Screening crystals that contain sulfur for a target density

Which of the 10 crystals that contain sulfur reaches a density of 4.2 g/cm³, within 0.2 g/cm³? We answer this by calculating candidates one at a time with PBEsol+D3(BJ) in VASP.

Below is the mean atomic mass of each candidate, which is available before any of the new calculations.

| candidate | structure | mean atomic mass (u) |
|---|---|---|
| Na2S | antifluorite | 26.0 |
| PbS | CsCl type | 119.6 |
| YS | rock salt | 60.5 |
| TaS2 | CdI2 type | 81.7 |
| SnS2 | P6_3mc | 60.9 |
| ZnS | wurtzite | 48.7 |
| MgS | wurtzite | 28.2 |
| PbS | rock salt | 119.6 |
| MnS | rock salt | 43.5 |
| ZnS | P6_3mc | 48.7 |

For crystals that contain sulfur, previous results suggest that the mean atomic mass and the density tend to rise together: a higher mean atomic mass mostly means a higher density. The search makes use of this.

1. The first candidate is TaS2, and its density comes out as 7.8 g/cm³.
2. The result is above the target, which points to a crystal with a lower mean atomic mass. Next is MgS (28.2 u), giving 2.1 g/cm³.
3. The result is below the target, which points to a crystal with a higher mean atomic mass. Next is YS (60.5 u), giving 5.1 g/cm³.
4. That is too high, so the next candidate should have a lower mean atomic mass. We chose ZnS (wurtzite), whose mean atomic mass is 48.7 u, and it gives 4.3 g/cm³.

That matches the target of 4.2 g/cm³ within the tolerance, and the search ends after four runs.